The aim is to find the biaxial strain in the (001) plane at which the volume per atom of TaAgO3 (cubic perovskite) reaches 12.41 Å³, within 0.03 Å³. This is determined by a series of PBEsol calculations in GPAW. Within this study, a crystal can be evaluated at -3, -2, -1 and 0 % only.

At -1 %, the initial calculation yields 12.21 Å³. So far the value is too low. It is known that stretching a crystal usually gives it more volume. The search therefore moves to 0 %, and the result is 12.40 Å³. This value satisfies the tolerance, and the search therefore ends.